We have 8 crystals of space group C2. We look for one with a band gap of 1.1 eV, within 0.2 eV. Each candidate is calculated separately with HSE06@PBE, using GPAW. All structures were first relaxed. This was done with PBEsol. Each candidate comes with a known mean atomic mass, shown in the table.

```
candidate  mean atomic mass (u)
SiO2                         20
CdPb2Te3                    152
ZrSiGe2O8                    33
Si4C                         25
GeO2                         35
SnO2                         50
Ge2SnO6                      40
ZrSnSe2S2                    72
```

To choose, we look at earlier results for crystals of space group C2. There, a smaller band gap mostly goes with a higher mean atomic mass.

Start with Ge2SnO6. Its band gap is 4.4 eV. The value is above the target. The next candidate should have a higher mean atomic mass. We take ZrSnSe2S2, whose mean atomic mass is 72 u. The result is 1.9 eV. Too high. We move to a higher mean atomic mass and choose CdPb2Te3 (152 u). This gives 1.0 eV. This matches the target of 1.1 eV, so this crystal is the answer.